**A screen of crystals of space group C2/m by formation energy**

The question here is which of 11 crystals of space group C2/m reaches a formation energy of -2.145 eV/atom, give or take 0.080 eV/atom. We calculated the formation energy one candidate at a time, using r2SCAN in VASP 6.6.1.

Earlier calculations give us the mean nearest-neighbour distance of each candidate, listed in the following table.

```
candidate   mean nearest-neighbour distance (Å)
Ti2NbAl9                                  2.694
GaIn2Te3                                  3.030
Hf4ZnPt                                   2.865
YSc5N6                                    2.255
Ga2O3                                     1.868
V2Mn2O7                                   1.795
HfTi2SiO8                                 1.865
ZrTa5C6                                   2.232
Hf4Ta3C7                                  2.258
Co3Ni2Si10                                2.288
Hf3Ti2WN6                                 2.171
```

Earlier results for crystals of space group C2/m show that those with a larger mean nearest-neighbour distance mostly have a higher formation energy. We used this to guide which candidate to try.

First we calculated Hf4Ta3C7: -1.031 eV/atom. The result is too high. V2Mn2O7, with a mean nearest-neighbour distance of 1.795 Å, is a candidate with a smaller mean nearest-neighbour distance, and it gives -2.462 eV/atom. Drawing a straight line through the two latest results, we expect the target near a mean nearest-neighbour distance of 1.898 Å. The closest remaining candidate is Ga2O3 at 1.868 Å, which gives -2.108 eV/atom. Since this is within the tolerance of the target, we can stop here.